This section looks for a crystal among 8 crystals that contain zirconium whose effective electron mass is 0.665 mₑ, give or take 0.007 mₑ. Candidates are calculated one by one with r2SCAN in VASP 6.6.1. The geometries were taken from an earlier relaxation carried out with r2SCAN+D3(BJ). Earlier calculations give the minimum direct gap of each candidate, as listed below.

| candidate | structure | minimum direct gap (eV) |
|---|---|---|
| ZrSeS | P3m1 | 1.57 |
| ZrS2 | CdI2 type | 1.81 |
| Zr2HfS6 | P-3m1 | 1.81 |
| ZrNCl | R-3m | 2.46 |
| ZrPtS4 | P2/m | 1.13 |
| ZrTiSe2S2 | P3m1 | 0.44 |
| ZrSn2SeS5 | P3m1 | 1.50 |
| ZrMo2O8 | C2/m | 3.46 |

Earlier results for crystals that contain zirconium show that those with a larger minimum direct gap mostly have a larger effective electron mass, which helps guide the choice here.

Starting with ZrPtS4, the calculation gives 0.450 mₑ. Since the result is below the target, the next candidate should have a larger minimum direct gap. We pick ZrNCl (2.46 eV), which gives 0.807 mₑ. Since the result is above the target, the next candidate should have a smaller minimum direct gap. We pick ZrSeS (1.57 eV), which gives 0.621 mₑ. With the result below the target, we try ZrS2, whose minimum direct gap of 1.81 eV is larger. Its result is 0.670 mₑ. This is the crystal we were looking for, so the search stops here.